The task is to find, among 16 crystals of four elements, one with a maximum zone-centre phonon frequency without LO shift of 381.96 cm⁻¹, within 10.00 cm⁻¹. Candidates are calculated one by one with PBE+D3(BJ) in the unnamed plane-wave code. The mean nearest-neighbour distance of every candidate has been calculated before. These values appear in the table.

```
candidate    structure  mean nearest-neighbour distance (Å)
In4Te2SeS         P3m1                                2.722
WMoTe2S2         P-6m2                                2.567
Hf3TiSe4S4        P3m1                                2.553
SrBiS2F         P4/nmm                                2.564
CaBiS2F         P4/nmm                                2.510
Bi2Sb2Te5Se         Cm                                3.003
Ti2Cd2P3Cl3       C2/m                                2.486
TiGePTe2           R3m                                2.650
In8TeSe6S          R3m                                2.646
Lu2PBrCl2         P2/m                                2.583
LuBiS2O         P4/nmm                                2.450
InSbTe2S           R3m                                2.856
GaTlTeSe         P-6m2                                2.652
LiH3CO3         Pna2_1                                1.207
LiYI2F2            R3m                                2.460
LaBiTe2O        P4/nmm                                2.731
```

Earlier results for crystals of four elements show that a larger mean nearest-neighbour distance mostly goes with a lower maximum zone-centre phonon frequency without LO shift. This guides the choice among these candidates. First comes SrBiS2F. The calculated maximum zone-centre phonon frequency without LO shift is 370.58 cm⁻¹. The value falls short. A smaller mean nearest-neighbour distance should help, so Hf3TiSe4S4 (2.553 Å) is next. It gives 322.41 cm⁻¹. Hf3TiSe4S4 does not follow the rule of thumb. Its result lies further from the target. The mean nearest-neighbour distance is clearly not the only factor, and the search goes on. Since the result is too low, the next choice is CaBiS2F, with a smaller mean nearest-neighbour distance of 2.510 Å. The calculation gives 386.16 cm⁻¹. This crystal is the one we were looking for. The search ends after three runs.